# Locating the strain along [110] under uniaxial stress at which GaSb (I-4m2) reaches a target Fermi velocity

The question here is at which strain along [110] under uniaxial stress the Fermi velocity of GaSb (I-4m2) reaches 12.221 ×10⁵ m/s, within 0.006 ×10⁵ m/s. We answer it with LDA calculations in GPAW. We can run the calculation at -2.25, -1.5, -0.75 and 0 %, and at no other setting.

The first run, at 0 %, gives 12.295 ×10⁵ m/s.

Because the first run already sat at the end of the range and came out too high, every remaining setting lies on one side of it. We therefore continued with -1.5 % and obtained 12.225 ×10⁵ m/s. The result lies within the tolerance, which completes the search after two runs.